To find where the volume per atom of ZrHf2Se3S3 (P3m1) equals 23.3 Å³ within 0.1 Å³, we vary the biaxial strain in the (0001) plane and calculate each setting with r2SCAN+D3(BJ) in VASP. We compute this quantity only at -1.5, -0.75, 0, +0.75 and +1.5 %.

A first calculation at 0 % gives 23.8 Å³.
Because stretching a crystal usually gives it more volume and the present value is too high, we choose -0.75 % as the next setting. It gives 23.5 Å³.
From a linear estimate, the target lies at about -1.25 %. The nearest setting we can use is -1.5 %, and it yields 23.2 Å³.
This run satisfies the tolerance and completes the search.